Using PBEsol in ABINIT 10.8.3, we work through 13 crystals of space group Imm2 that contain phosphorus, one at a time, in search of a density of 2.98 g/cm³ within 0.10 g/cm³. We start from the known mean atomic mass of the candidates, listed below.

| candidate | mean atomic mass (u) |
|---|---|
| Al3P2N | 26.2 |
| In3P2N | 70.1 |
| GaIn4Sb2P3 | 86.5 |
| Al5AsP4 | 33.4 |
| Ga3P2N | 47.5 |
| Ga3AsP2 | 57.7 |
| AlGa2As2P | 57.9 |
| Al3AsPN | 33.5 |
| Al2InAsP2 | 50.9 |
| In5AsP4 | 77.3 |
| AlGaInP3 | 50.7 |
| In2BP3 | 55.6 |
| Ga5SbAs2P2 | 68.2 |

Earlier results for crystals of space group Imm2 that contain phosphorus show that those with a higher mean atomic mass mostly have a higher density. This guides the choice of candidates. We begin with Al5AsP4, which gives 2.64 g/cm³. Since the result is too low, the next candidate has a higher mean atomic mass. We choose Ga3P2N (47.5 u) and obtain 4.70 g/cm³. From a linear estimate through the last two results, the target lies at a mean atomic mass of about 35.7 u. The closest remaining crystal, Al3AsPN (33.5 u), gives 3.27 g/cm³. None of the untried candidates has a mean atomic mass between 33.4 u and 33.5 u, the range in which the results so far and the search rule place the wanted crystal. The search therefore ends after three runs without finding it. The closest value belongs to Al3AsPN, at 3.27 g/cm³.